**A search over the biaxial strain in the (0001) plane for a given band gap of CdH2O2 (P-3m1)**

Using PBEsol+D3(BJ) in Quantum ESPRESSO 7.5, we searched for the biaxial strain in the (0001) plane at which the band gap of CdH2O2 (P-3m1) equalled 1.585 eV within 0.005 eV. Before these calculations, the crystal structures had been relaxed with PBE+D3(BJ). Only -2.4, -1.6, -0.8 and 0 % were open to calculation, so the answer had to be chosen from among these values.

Starting at 0 %, we found 1.520 eV.

With the first run at the end of the available range and its result too low, every remaining candidate lay on one side. We took -1.6 % next and obtained 1.588 eV.

This was within the tolerance of the target, and the search ended after two runs.

Between the runs, interpolation gave about -1.529 % as the setting for exactly 1.585 eV.